Using VASP 6.6.1 and PBE, a series of runs was performed on Zr2ZnInNi (Cmmm) to locate the pressure at which its density equals 8.196 g/cm³ within 0.030 g/cm³. Calculations are available only at 0, 2.5, 5 and 10 GPa.

The first run, at 2.5 GPa, gives 7.751 g/cm³.

The result up to this point is too low. Given that pressure raises the density, the setting 10 GPa is taken next, and it gives 8.184 g/cm³. The result is within the tolerance, so no further runs are needed. The search required two runs in total.